I want the maximum zone-centre vibration frequency of AlP (zinc blende) to come to 425 cm⁻¹, within 2 cm⁻¹, and I search for the share of P replaced by As that achieves this with LDA calculations in Quantum ESPRESSO. I can only run the calculations at 0, 25, 50, 75 and 100 %, so the answer must be picked from these settings.

At 75 %, the first result is 402 cm⁻¹.

Too low, but from one point I do not know which way to move. A second run at 100 % gives 389 cm⁻¹.

According to a linear estimate from the last two runs, about 31 % should hit the target. The nearest available choice is 25 %. It yields 431 cm⁻¹.

25 % and 75 % enclose the target, so 50 % comes next. It gives 420 cm⁻¹.

Neither 25 % nor 50 % gives a result within the tolerance, although they are neighbours and 425 cm⁻¹ lies between their results. There is no setting in between to try. The closest is 50 %, at 420 cm⁻¹, and a straight line between the two results suggests about 39 %.

The following table gathers the runs described above, listed in the order I ran them.

\begin{tabular}{lr}
\hline
share replaced (\%) & max. vibration at Γ (cm⁻¹) \\
\hline
75 & 402 \\
100 & 389 \\
25 & 431 \\
50 & 420 \\
\hline
\end{tabular}